The aim is to find the pressure at which the mean nearest-neighbour distance of ZnTe (P6_3mc) reaches 2.594 Å, within 0.003 Å. This is determined by a series of PBEsol calculations in ABINIT 10.8.3. Calculations are available only at the following settings: 0, 1, 2 and 4 GPa.

At 0 GPa, the initial calculation yields 2.628 Å.

So far the value is too high. It is known that pressure usually brings the atoms closer together. The search therefore moves to 2 GPa, and the result is 2.596 Å.

The target of 2.594 Å is thereby met within the tolerance, and the search stops here.